# Finding the share of Hf replaced by Zr that gives HfO2 (P4_2/nmc) a chosen maximum zone-centre vibration frequency

I tried to determine the share of Hf replaced by Zr at which HfO2 (P4_2/nmc) reaches a maximum zone-centre vibration frequency of 694.91 cm⁻¹, allowing a deviation of 1.00 cm⁻¹. All runs were done with PBEsol in VASP 6.6.1. I could only run the calculations at 0, 25, 50, 75 and 100 %.

The first calculation was at 25 %, and the result was 706.82 cm⁻¹. Since the result was too high and a single run did not show the direction, I ran a second calculation at 0 %, which gave 711.36 cm⁻¹. A linear estimate from the last two runs put the target at about 91 %. I could not use that value exactly, so I ran 100 % instead and obtained 686.52 cm⁻¹. I drew a straight line through my last two results, which crosses the target near 66 %. The nearest setting available was 75 %, giving 694.65 cm⁻¹. The result is within the tolerance, which ended the search after four runs.